Aim: a crystal among 9 crystals with the spinel structure with a band gap of 1.131 eV, within 0.100 eV. Method: HSE03 in VASP 6.6.1, one candidate at a time. For the structures, I used those obtained earlier by relaxation with PBEsol. The table lists the known mean atomic mass of each candidate.

```
candidate  mean atomic mass (u)
MgIn2S4                    54.6
Cr2CdS4                    49.2
Si2GeN4                    26.4
MgSc2S4                    34.6
Cr2CdSe4                   76.0
ZrSi2N4                    29.1
V2CuS4                     42.0
Mg2SnO4                    33.0
MgAl2S4                    29.5
```

In earlier results for crystals with the spinel structure, the ones with a higher mean atomic mass have mostly shown a smaller band gap. This guides which candidate I try next. The first candidate is MgSc2S4, which gives 2.384 eV. The last value is too high. I continue with Cr2CdS4, whose mean atomic mass of 49.2 u is higher, and get 1.643 eV. A straight line through the last two results puts the target at a mean atomic mass of about 59.3 u. Among the remaining candidates, MgIn2S4 comes nearest (54.6 u). It gives 2.570 eV. For MgIn2S4, the value went the wrong way, contrary to the rule of thumb, so the mean atomic mass does not decide everything. I go on. Since the result exceeds the target, I choose Cr2CdSe4, with a higher mean atomic mass of 76.0 u. It yields 1.146 eV. That matches the target of 1.131 eV within the tolerance, and I stop after four runs.